**Selection among films that contain aluminium by electron affinity**

Among 10 films that contain aluminium, one with an electron affinity of 2.6 eV, within 0.1 eV, was searched for by calculating candidates one by one with r2SCAN in VASP 6.6.1.

For each candidate, the table below lists the mean nearest-neighbour distance from earlier calculations.

```
candidate,crystal structure,film,mean nearest-neighbour distance (Å)
Al2GaSb2As(100),Imm2,6.4 Å,2.521
YAlO3(11-20),R-3c,8.0 Å,1.927
Al2InP3(11-20),P3m1,8.0 Å,2.362
Al2GaBi3(010),Imm2,13.5 Å,2.747
Al2GaAs2P(010),Imm2,5.9 Å,2.394
AlIn2As3(010),Imm2,6.3 Å,2.539
Al4Sb2AsP(010),Cm,4.1 Å,2.407
Al5AsP4(100),Imm2,7.8 Å,2.337
AlN(10-10),wurtzite,10.8 Å,1.834
AlGa5N6(10-10),P31m,14.3 Å,1.897
```

In earlier results for films that contain aluminium, those with a larger mean nearest-neighbour distance were mostly found to have a larger electron affinity, and the candidates were selected accordingly.

With Al2GaAs2P(010) as the first candidate, the electron affinity is 4.8 eV. Next, AlN(10-10) was chosen for its smaller mean nearest-neighbour distance of 1.834 Å, since the previous value was too high. It yields 2.6 eV. This crystal is therefore the one sought, and the search ended after two runs.